Question: which share of Sc replaced by Lu gives GdScO3 (Pnma) a lattice parameter a of 5.812 Å, to within 0.008 Å? Runs with the unnamed code at the PBE level settle it. The calculations are limited to 0, 25, 50, 75 and 100 %.

First result: 5.934 Å, at 100 %.

With the first run at an extreme setting and its value too high, the search can only continue to one side. 75 % gives 5.890 Å.

From a straight line through the last two runs, the estimate is 31 %. The run at 25 %, nearest to it, gives 5.814 Å.

The result is within tolerance, which ends the search after three runs.